Here we search for the pressure that gives AuSb2 (Pa-3) a density of 9.861 g/cm³, with a tolerance of 0.040 g/cm³, by running PBE calculations in GPAW. Runs are available at 0, 2, 4 and 8 GPa and at no other settings.

Our starting point is 0 GPa, which gives 9.385 g/cm³. The result is too low, and pressure raises the density. Following that, we choose 4 GPa for the next run and obtain 9.848 g/cm³. This is within the tolerance of the target, so the search ends here after two runs.